Calculations with LDA in VASP were run to find the biaxial strain in the (0001) plane that brings the strain normal to the plane of SiGe2Sn (P3m1) to 0.69 %, within 0.08 %. Runs are restricted to -1.6, -0.8, +0.8 and +1.6 %, and no intermediate settings can be computed.

The first run, at -0.8 %, gives 0.36 %.

Because a crystal that is stretched in a plane usually gets thinner across it, a value that is too low calls for a move toward -1.6 %. The run there gives 0.74 %.

That is close enough to 0.69 %, so the search stops after two runs.

Between the runs, interpolation gives about -1.495 % for exactly 0.69 %.